**Finding the strain along [0001] under uniaxial stress that gives FeCoNi (P3m1) a target density of states near the Fermi level**

For FeCoNi (P3m1) we ask which strain along [0001] under uniaxial stress gives a density of states near the Fermi level of 1.279 states/eV per atom within 0.004 states/eV per atom. The answer comes from a series of PBEsol calculations carried out in VASP 6.6.1. The available settings are -2, -1, 0, +1 and +2 %, and no others can be used for a run.

The first run, at 0 %, gives 1.260 states/eV per atom. The value is below the target, but one run does not show the direction. So we try -1 %, which gives 1.281 states/eV per atom. That is close enough. The setting we were looking for is -1 %, with 1.281 states/eV per atom, found in two runs. To hit 1.279 states/eV per atom exactly, interpolation between the runs suggests about -0.90 %.